Target: a volume per atom of 9.72 Å³ for Ta2VWN4 (P3m1), within 0.03 Å³, reached by adjusting the biaxial strain in the (0001) plane. Each run is an r2SCAN calculation in VASP. No settings other than -3.6, -2.4, -1.2 and 0 % are available for runs.

The first run is made at -3.6 %. Result: 9.54 Å³. So far the result is too low. It is known that stretching a crystal usually gives it more volume. The next setting was therefore -2.4 %, which gave 9.72 Å³. At -2.4 %, 9.72 Å³ is obtained, which meets the target of 9.72 Å³. This took two runs in all.